The question is at which pressure the density of NaLiMg2F6 (Amm2) reaches 3.18 g/cm³, within 0.02 g/cm³. I answer it with PBEsol calculations in VASP. I can run the calculations at 0, 2.5, 5 and 10 GPa and at no other settings.

The first result, at 0 GPa, is 3.05 g/cm³.

At this point the result is too low, and pressure raises the density. That points to 5 GPa, and the run there gives 3.26 g/cm³.

Going by a straight line through the last two points, the target lies at about 3.1 GPa. So I take 2.5 GPa, the nearest setting, which gives 3.17 g/cm³.

It falls within the tolerance, which ends the search after three runs.